At which thickness of a film with (110) faces does the minimum direct gap of GaN (zinc blende) come to 1.584 eV, within 0.010 eV? This was determined from PBEsol calculations performed in Quantum ESPRESSO. Runs are available at 6.4, 11.1, 15.9 and 20.7 Å and at no other settings.

The first calculation, at 15.9 Å, gave 1.565 eV. With the value too low and only one run available, the direction was uncertain, so a second calculation was carried out at 6.4 Å. It gave 1.785 eV.

The target is enclosed by the results at 6.4 Å and 15.9 Å. The intermediate setting 11.1 Å was therefore calculated and returned 1.590 eV. The result is within the tolerance, and no further runs were needed. In total the search took three runs.